Calculations with rigid-ion Morse in LAMMPS 22 Jul 2025 seek the strain along [0001] under uniaxial stress at which the transverse strain of Sc3AlO6 (R3) equals -0.382 %, within 0.080 %. The possible settings are -3, -1.5, +1.5 and +3 %. Values between them were not calculated.

The first run, at +3 %, gives -0.793 %. So far the value was too low. The search moved to +1.5 % because a crystal that is stretched in one direction usually shrinks across it. This run gave -0.403 %. The value is within the tolerance of the target, so the search stopped.